## The minimum optical phonon frequency of crystals of space group P3m1 and a search for a target value

There are 12 crystals of space group P3m1 to choose from, and the one wanted has a minimum optical phonon frequency of 21.5 cm⁻¹, to within 4.0 cm⁻¹. Its minimum optical phonon frequency is found by calculations with PET-MAD-S 1.6+D3(BJ) in UPET, done for one candidate after another.

For each candidate, the volume per atom has been calculated before, and the values are given in the table below.

```
candidate   volume per atom (Å³)
ZrHf2Se3S3                  23.9
Mg3SbP                      22.2
MgIBr                       30.1
Sb2Te2S                     29.6
GaAl3N4                     10.6
Al2SbAs                     25.8
In8Te2Se5S                  30.4
GaAlP2                      20.1
BeCdSeS                     20.6
YAlGaN3                     10.6
CuAgBrCl                    23.8
TiSn2Se2S4                  22.6
```

Earlier results for crystals of space group P3m1 show that those with a larger volume per atom mostly have a lower value of the minimum optical phonon frequency. This was used to guide the choice of candidates. GaAlP2 is calculated first, with a result of 96.0 cm⁻¹. This is too high, so the next candidate has a larger volume per atom: In8Te2Se5S, with 30.4 Å³. It gives 11.6 cm⁻¹. A straight line through the two latest results points to a volume per atom near 29.2 Å³. The remaining candidate closest to this is Sb2Te2S (29.6 Å³). The calculation yields 14.2 cm⁻¹. The result lies below the target, so ZrHf2Se3S3 is tried next, as its volume per atom is smaller (23.9 Å³). It gives 19.7 cm⁻¹. This result is close enough to the target of 21.5 cm⁻¹, so the search ends with this crystal after four runs.